To find the share of Se replaced by Te at which GaAuGeSe4 (I-4) has a density of 6.29 g/cm³ (within 0.02 g/cm³), I ran a series of PBE calculations with the unnamed plane-wave code. Runs are only possible at 0, 25, 50, 75 and 100 %, so the answer has to come from one of those settings.

At 25 %, the first result is 6.07 g/cm³. The value is below the target. With only one run there is no way to know which direction helps, so a second calculation at 0 % follows and yields 6.00 g/cm³. The change went the wrong way, so the next run is at 50 %, on the other side. That yields 6.15 g/cm³. Following a linear estimate based on the last two runs, the target lies near 97 %. The nearest available choice, 100 %, gives 6.33 g/cm³. With the target bracketed by 50 % and 100 %, a run at 75 % between them comes out at 6.23 g/cm³. No available setting hits the target. The neighbouring settings 75 % and 100 % bracket 6.29 g/cm³, yet both miss it by more than the tolerance, with 100 % coming closest at 6.33 g/cm³. Interpolating linearly between them puts the target at roughly 90 %.